At which biaxial strain in the (010) plane does the volume per atom of CuP2 (P2_1/c) reach 16.631 Å³, within 0.010 Å³? We answer this with PBE calculations in GPAW. The accessible settings are restricted to -0.5, 0, +0.5 and +1 %.

Starting at 0 % gives 16.440 Å³. The value is too low. Since stretching a crystal usually gives it more volume, the next setting is +0.5 %, which gives 16.534 Å³. Linear estimation puts the target at about +1.02 %. The nearest setting available is +1 %, giving 16.632 Å³. With this result within tolerance, the search for 16.631 Å³ ends.

Runs are summarized below in the sequence in which they were carried out.

| strain (%) | volume per atom (Å³) |
|---|---|
| 0 | 16.440 |
| 0.5 | 16.534 |
| 1 | 16.632 |